The aim is to find the biaxial strain in the (100) plane at which HfTi3CN3 (Amm2) attains a density of 7.53 g/cm³ (tolerance 0.01 g/cm³). Calculations with vdW-DF-C09 in SIESTA are used to answer this. Results can be obtained at 0, +0.75, +1.5 and +2.25 %. Intermediate or additional settings are not available.

The first run, at 0 %, gives 7.68 g/cm³. At this stage the result is too high. It is known that stretching a crystal usually lowers its density. The search therefore moves to +1.5 %, where the value is 7.52 g/cm³. This meets the target within the tolerance. The search concludes after two runs. An interpolation between the runs places the exact value of 7.53 g/cm³ at approximately +1.406 %.